For Mg3Cu5 (C222), the aim is a mean nearest-neighbour distance of 2.605 Å, within 0.010 Å. The question is what share of Cu replaced by Ag gets there, and PBEsol calculations in VASP 6.6.1 answer it. Runs are possible at 0, 40, 60, 80 and 100 %, and at no other settings.

The first run, at 80 %, gives 2.750 Å. That is too high, and one run does not show which way to go, so a second run is made at 100 %. It gives 2.814 Å.

A linear estimate puts the target at about 35 %. With 40 % as the closest available setting, the calculation returns 2.692 Å. Closer, but not close enough. Pushing on to 0 % gives 2.612 Å. Close enough: the search is complete.

All the runs mentioned so far appear in the table below, listed in the order in which they were made.

| share replaced (%) | mean nearest-neighbour distance (Å) |
|---|---|
| 80 | 2.750 |
| 100 | 2.814 |
| 40 | 2.692 |
| 0 | 2.612 |